Calculations with r2SCAN, done in VASP 6.6.1, are used to find the strain along [11-20] under uniaxial stress at which the uniaxial stress of SiO2 (P6_422) comes to -0.618 GPa, within a tolerance of 0.100 GPa. For reference, the available settings are -1, -0.5, +0.5 and +1 %, and no others.

The first run, at +0.5 %, gives 0.658 GPa.

The value so far is too high. Since more stretching needs more tensile stress, the next run moves to -1 %, which gives -1.319 GPa.

The last two points define a straight line that meets the target at about -0.47 %. At -0.5 %, the closest available setting, the value is -0.668 GPa.

That is close enough to the target of -0.618 GPa, and the search stops here.